## Finding a crystal with a set effective electron mass among crystals that contain oxygen

Goal: find among 11 crystals that contain oxygen a crystal whose effective electron mass is 0.51 mₑ, within 0.01 mₑ. Each candidate was calculated separately with revPBE+D3(BJ) in Quantum ESPRESSO. The table below lists the band gap of each candidate, taken from earlier calculations.

```
candidate                  band gap (eV)
MgO (rock salt)                     5.01
Ca4SO3 (Pm-3m)                      2.92
CaO (rock salt)                     3.75
SiGeO4 (Cmmm)                       3.10
KBiO2 (P4mm)                        0.74
SrO (rock salt)                     3.43
MgZnO2 (R-3m)                       2.39
MgGeO3 (P4mm)                       1.47
Ca4S3O (Pm-3m)                      2.25
BaO (rock salt)                     2.18
LaAlO3 (cubic perovskite)           3.60
```

The choice followed earlier results for crystals that contain oxygen, in which a larger band gap was mostly accompanied by a larger effective electron mass. For SrO, the first candidate, the result was 0.53 mₑ. The value was above the target. We moved to a smaller band gap and took Ca4SO3 (2.92 eV), which gave 0.51 mₑ. So this was the crystal in question, found after two runs.